A crystal with a band gap of 0.396 eV within 0.080 eV is sought among 11 crystals that contain indium. The calculations, performed one candidate at a time, employ revPBE in PySCF 2.15.1. All calculations were performed on structures previously relaxed at the PBEsol level. The table below lists the previously known mean atomic mass of each candidate.

```
candidate,structure,mean atomic mass (u)
In4As3P,Pm,89.4
AlGaIn2Sb4,P-4m2,101.7
AlIn3As3P,Pm,78.4
CsRbLiInCl6,F-43m,55.3
AlIn5N6,P3m1,57.1
La2In,P6_3/mmc,130.9
Al3InN4,Pm-3m,31.5
In3SbAs2,P3m1,102.7
LaIn3,Cu3Au type,120.8
InSbTe3,Cm,123.9
In4AsP3,P-43m,78.4
```

As earlier results for crystals that contain indium show, candidates whose mean atomic mass is higher usually have a band gap that is smaller. The search is steered by this trend. The first candidate is LaIn3, with a calculated band gap of 0.000 eV. This result is too low, so a crystal with a lower mean atomic mass is chosen next: In3SbAs2, with a mean atomic mass of 102.7 u. It gives 0.000 eV. The result being too low, the search proceeds to In4As3P, whose mean atomic mass of 89.4 u is lower. It returns 0.000 eV. The value lies below the target. The next candidate, AlIn3As3P, has a lower mean atomic mass of 78.4 u and gives 0.411 eV. Its result meets the target of 0.396 eV, so this is the crystal that was looked for.